Problem: find a crystal among 13 crystals that contain mercury with a volume per atom of 27.860 Å³, within 0.700 Å³. Method: calculate the volume per atom with r2SCAN+D3(BJ) in VASP, candidate by candidate.

We already know the mean atomic mass of each candidate. The values are these:

| candidate | structure | mean atomic mass (u) |
|---|---|---|
| CaLi4HgSn2 | R-3m | 63.23 |
| HgSiF6 | P4/mmm | 42.83 |
| HgO | P3_121 | 108.29 |
| HgSe | P3_121 | 139.78 |
| HgSbAs | R3m | 132.42 |
| Au2HgSiTe4 | I-42m | 141.63 |
| CdHg3O4 | Pm | 97.27 |
| Hg3Bi2S2Cl8 | C2/m | 91.16 |
| HgPbTe2 | R3m | 165.75 |
| RbHgBr3 | cubic perovskite | 105.15 |
| ZnHgSe2 | P-4m2 | 105.98 |
| K2Hg3Pb2S8 | C2 | 90.06 |
| HgSnF6 | P4/mmm | 54.16 |

For crystals that contain mercury, earlier results show that mean atomic mass and volume per atom mostly rise together: a higher mean atomic mass usually means a larger volume per atom. The choice follows from this.

We begin with CaLi4HgSn2. Its volume per atom comes out as 19.937 Å³. Since the value is too low, we choose RbHgBr3, whose mean atomic mass is higher, at 105.15 u. Its result is 34.063 Å³. The linear estimate from the last two results is a mean atomic mass of about 86.74 u. Of the crystals left, K2Hg3Pb2S8, at 90.06 u, is nearest, and it gives 28.190 Å³. The search is therefore complete after three runs, and this crystal is the answer.